### Target volume per atom within crystals of space group Immm

Among 10 crystals of space group Immm, one with a volume per atom of 11.5 Å³ is sought. The tolerance is 0.3 Å³. Calculations run one by one with GPAW and PBEsol. The following table lists each candidate with its mean atomic mass.

| candidate | mean atomic mass (u) |
|---|---|
| AlMo3 | 78.7 |
| BaY2CuO5 | 51.0 |
| Co2PdSi6 | 43.6 |
| Co2NiSi6 | 38.3 |
| Ta2NbC3 | 81.8 |
| Na2PtS2 | 61.0 |
| Hg2SnTeSe2 | 134.2 |
| TaMo3 | 117.2 |
| Co2PtSi6 | 53.5 |
| Sc3RhC4 | 35.7 |

Earlier results for crystals of space group Immm show a trend. Those with a higher mean atomic mass mostly have a larger volume per atom. This guides the choice of candidate.

For AlMo3, the first candidate, the volume per atom is 15.1 Å³. The target is lower. Hence BaY2CuO5 is tried, whose mean atomic mass is lower at 51.0 u. Its value is 13.5 Å³. The value is too high. The search moves to a lower mean atomic mass. For Sc3RhC4, with 35.7 u, the result is 11.3 Å³. This is the crystal sought. The search stops after three runs.